Among crystals that contain indium: which crystal has the band gap we need

The task: among 17 crystals that contain indium, find one whose band gap is 0.784 eV, within 0.100 eV. We run PBE in SIESTA for one crystal at a time. The structures used here come from an earlier relaxation with PBEsol. We do not need to calculate the mean atomic mass. It is known for all candidates:

| candidate | mean atomic mass (u) |
|---|---|
| InMo4S8 (F-43m) | 58.1 |
| Sc5AlIn2N8 (P2) | 37.1 |
| In3AsN2 (Imm2) | 74.6 |
| VInC2 (P6_3mc) | 47.4 |
| Sc3InO6 (R-3) | 34.6 |
| AlGa2InSb2As2 (Pm) | 84.3 |
| Al2In2As3P (R3m) | 67.4 |
| LuYInNi2 (Amm2) | 99.2 |
| ScAlInN3 (I4mm) | 38.1 |
| AlInAsP (P3m1) | 61.9 |
| Al4InBN6 (Cm) | 26.5 |
| In2Co3Cu3Ag3Pd (P3m1) | 85.6 |
| Al5InAs3P3 (P1) | 47.3 |
| InCo3CuAg (P3m1) | 77.2 |
| LiLaGa5In (P4/mmm) | 76.2 |
| Mn3In2Re3C2 (P-4m2) | 97.7 |
| TaInC2 (P6_3mc) | 79.9 |

To choose, we use what earlier results show for crystals that contain indium. Those with a higher mean atomic mass mostly have a smaller band gap. First up is InMo4S8, with a band gap of 0.000 eV. We are below the target. So we look for a lower mean atomic mass. ScAlInN3, at 38.1 u, gives 0.843 eV. So the search ends here, after two runs. This is the crystal we wanted.